Using PBE in GPAW 26.7.0, the pressure is varied until the minimum direct gap of Sr2HfSnO6 (P4/mmm) lies within 0.020 eV of 3.014 eV. The available settings were limited to 0, 1.5, 3 and 4.5 GPa.

Starting at 0 GPa, the calculation gives 2.865 eV. With the first setting already at the limit of the range and its result too low, every remaining candidate lies on one side. Next in line is 1.5 GPa, with a result of 2.963 eV. Further along in the same direction, the run at 4.5 GPa gives 3.151 eV. Drawing a straight line through the last two results puts the target at about 2.3 GPa. Of the available settings, 3 GPa is nearest, and it gives 3.059 eV. No available setting reaches the target of 3.014 eV within the tolerance. It lies between the results for the neighbouring settings 1.5 GPa and 3 GPa, but neither comes close enough. The closest is 3 GPa, with 3.059 eV, and a straight line between the two results reaches 3.014 eV at about 2.3 GPa.

Below, the runs are collected in the order in which they were performed.

```
pressure (GPa)	minimum direct gap (eV)
0	2.865
1.5	2.963
4.5	3.151
3	3.059
```